## Screening crystals that contain sulfur for a chosen band gap

I look among 15 crystals that contain sulfur for one with a band gap of 3.206 eV, to within 0.100 eV. Each candidate is calculated in turn with r2SCAN in the unnamed plane-wave code.

The candidates with their known mean atomic mass:

| candidate | mean atomic mass (u) |
|---|---|
| KNaTa2S6 (P4/mmm) | 62 |
| Mg6TeS5 (C2) | 36 |
| WS3 (P6/mmm) | 70 |
| La4C4S3O (Cm) | 60 |
| Li2ZnSiSe2S2 (C2) | 41 |
| K2TlBi3S6 (C2/m) | 92 |
| ScAgSeS (R3m) | 66 |
| AgSbS2 (R3m) | 73 |
| CsNa3S2 (C2/m) | 44 |
| LuScS2 (P4/mmm) | 71 |
| Cu2SiS3 (Cmc2_1) | 42 |
| PbBiSbS3O3 (P1) | 76 |
| AlGaTeS2 (Cc) | 58 |
| ZnCdSeS (Pmm2) | 72 |
| CdAg2PbTeS3 (Cm) | 95 |

Earlier results for crystals that contain sulfur show that those with a higher mean atomic mass mostly have a smaller band gap. I use this to choose the next candidate.

Run 1 is Li2ZnSiSe2S2, giving 2.704 eV. Too low. I switch to a lower mean atomic mass, choosing Mg6TeS5 at 36 u: 3.154 eV. This is the crystal I was looking for, and the search ends after two runs.